### Which of the crystals that contain lithium has the wanted band gap

The aim is to find, among 14 crystals that contain lithium, one whose band gap comes to 0.87 eV, within 0.20 eV. I ran WC in GPAW for one candidate at a time. I took the crystal structures as relaxed with PBEsol and did not relax them again. The table below gives the known mean atomic mass of every candidate.

\begin{tabular}{lrr}
\hline
candidate & structure & mean atomic mass (u) \\
\hline
Li3AgPCl & R3m & 33 \\
NaLiLa2Ti4O12 & P1 & 35 \\
LiFeP & P4/nmm & 31 \\
Li4TiO4 & Cmcm & 16 \\
Li3VO4 & I-42m & 17 \\
LiCuBrCl & P3m1 & 46 \\
KLi3H8N4 & I-4 & 8 \\
Li2AgSn2 & I4\_1/amd & 72 \\
LiFeN & P6\_3mc & 26 \\
LiGaGe & P6\_3mc & 50 \\
Li2Sb2SeS3 & P1 & 54 \\
LiSbS2 & C2/c & 48 \\
LiC6 & P6/mmm & 11 \\
Li3Sb & Fm-3m & 36 \\
\hline
\end{tabular}

The choice of candidates follows earlier results for crystals that contain lithium: there, those whose mean atomic mass is higher mostly have a band gap that is smaller.

I started with Li2AgSn2, whose band gap came out as 0.00 eV. The result was below the target, so the next run was Li2Sb2SeS3, with its lower mean atomic mass of 54 u. It gave 0.00 eV. That is too low, so I moved to a crystal with a lower mean atomic mass: LiCuBrCl, at 46 u. It gave 0.99 eV. This crystal is the one I was looking for, so the search ends here.